In this exercise I search 13 crystals that contain germanium for a band gap of 1.035 eV, within 0.100 eV, calculating one candidate at a time with PBE+D3(BJ) in VASP. All calculations start from structures relaxed with another method, PBE.

The mean atomic mass of each candidate is already known and listed below.

| candidate | mean atomic mass (u) |
|---|---|
| GeO2 (P3_221) | 34.9 |
| Ge2SnPb (P3m1) | 117.8 |
| K4GeCS6 (P-62m) | 36.1 |
| SiGe3O8 (P2) | 31.2 |
| ZnGeP2 (I-42d) | 50.0 |
| GeSn3O8 (Immm) | 46.4 |
| In2Ge2O7 (Fd-3m) | 44.3 |
| AlGaGeO5 (Pc) | 31.2 |
| SnGeSiC (P3m1) | 57.9 |
| SiGeO4 (Ima2) | 27.5 |
| MgGeBiP (R3m) | 84.2 |
| Zn4Si3GeN8 (P1) | 33.2 |
| Ge3P4 (P6_3/m) | 48.8 |

Among crystals that contain germanium, earlier results show that a higher mean atomic mass mostly comes with a smaller band gap. So I use the mean atomic mass to decide which candidate to try.

Starting with GeO2, I find 3.217 eV. Since the value is too high, I move to MgGeBiP, whose mean atomic mass is higher at 84.2 u. The result is 0.000 eV. From a linear estimate through the last two results, I expect the target near a mean atomic mass of 68.3 u. The closest remaining candidate is SnGeSiC, at 57.9 u. It yields 0.000 eV. Too low. The next candidate should have a lower mean atomic mass, so I pick K4GeCS6 (36.1 u), which gives 1.568 eV. By a straight line through the two latest results, the target should lie at a mean atomic mass near 43.5 u. The remaining crystal closest to this is In2Ge2O7 (44.3 u). Its result is 1.074 eV. So this crystal is the one I wanted, and I stop here.